## Searching films with (010) faces for a target net spin moment per atom

The aim is to find, among 12 films with (010) faces, one with a net spin moment per atom of 0.44 μB, to within 0.09 μB. Candidates are calculated one after another with r2SCAN, using VASP 6.6.1. All structures used here come from an earlier relaxation with PBEsol. For each candidate, the density of states near the Fermi level is already available from earlier work. The table lists them.

| candidate | crystal structure | film | DOS within 0.2 eV of the Fermi level (states/eV per atom) |
|---|---|---|---|
| MnCoP(010) | Pnma | 3.4 Å | 0.740 |
| CoNi2Pt2(010) | Imm2 | 3.6 Å | 0.974 |
| CoNiRu(010) | Pmm2 | 8.9 Å | 1.172 |
| FeB4(010) | Pnnm | 7.9 Å | 0.295 |
| Fe3Co(010) | Immm | 5.9 Å | 0.641 |
| TiNbO4(010) | Pnc2 | 7.0 Å | 0.240 |
| Fe2Co2NiPt(010) | Amm2 | 5.5 Å | 0.739 |
| NbMnP(010) | Pnma | 3.6 Å | 0.650 |
| CoPt2Ir(010) | – | 8 Å, Co at the surface | 1.026 |
| Fe3Co2(010) | Fmmm | 5.9 Å | 0.734 |
| V2CoSe4(010) | C2/m | 5.0 Å | 0.291 |
| FeNiB2(010) | P2_1/m | 4.5 Å | 0.432 |

Earlier results for films with (010) faces show that those with a higher density of states near the Fermi level mostly have a larger net spin moment per atom. This guides the choice of the next candidate.

For Fe3Co2(010), the first candidate, the result is 2.42 μB.

Above the target. Next is V2CoSe4(010), with a density of states near the Fermi level of 0.291 states/eV per atom, which is lower. The calculation gives 0.29 μB.

The linear estimate from the last two results is a density of states near the Fermi level of about 0.322 states/eV per atom. The closest remaining candidate is FeB4(010) (0.295 states/eV per atom). It gives 0.11 μB.

FeB4(010) does not follow the rule of thumb: its result is further from the target. Other factors besides density of states near the Fermi level play a part, so we go on. Since the value lies below the target, we take FeNiB2(010), whose density of states near the Fermi level is higher at 0.432 states/eV per atom. Its result is 0.40 μB.

The result is within the tolerance. This is the crystal we were searching for.